To find the biaxial strain in the (001) plane for which the band gap of SiO2 (rutile) is 5.178 eV (within 0.020 eV), I ran a series of RPBE calculations in GPAW. The structures used here are those obtained from an earlier relaxation with PBEsol. Only -0.8, 0, +0.8 and +1.6 % can be used as settings.

At +1.6 %, the first calculation yields 4.935 eV. The value from the first run, taken at an end of the range, was too low. The settings left to try all lie on the same side of it. Of these, 0 % is next, with a result of 5.184 eV. That is close enough to the target of 5.178 eV, and no further runs were needed. Interpolated between the calculated points, the setting for exactly 5.178 eV is roughly +0.039 %.